Which biaxial strain in the (111) plane gives Li2Se (antifluorite) a minimum direct gap of 3.24 eV, within 0.02 eV? To find out, we calculate the minimum direct gap with LDA in PySCF 2.15.1 at several settings. Before these calculations, the structures were relaxed with a different method, PBEsol. The choice is restricted to -2, -1, 0, +1 and +2 %, since these are the only settings at which a run can be made.

We begin at 0 % and obtain 3.35 eV. The value is too high, but from one run we cannot tell the direction. So we try +2 %, which gives 3.13 eV.

By a straight-line estimate from the two latest runs, we need about +1.0 %. The closest setting is +1 %, which gives 3.24 eV. The search is finished, since this value is close enough to 3.24 eV. It took three runs.